This search looks for the pressure that gives LiNbO3 (R-3c) a band gap of 2.718 eV. The tolerance is 0.010 eV. Each run uses rev-vdW-DF2 in VASP. The structures used here come from an earlier relaxation with PBE. Settings are fixed in advance. They are 0, 5, 10 and 20 GPa, and runs are possible at these only.

The search starts at 0 GPa. The result is 2.486 eV. No setting lies past the one used first. That first value was too low. The search can therefore move in one direction only. It moves to 10 GPa, which gives 2.651 eV.

Right direction, too small a step. The search continues at 20 GPa. It gives 2.724 eV. The target is met. The search ends here, after three runs.

The following table gathers every run from the text. Each appears in the order it was made.

```
pressure (GPa)	band gap (eV)
0	2.486
10	2.651
20	2.724
```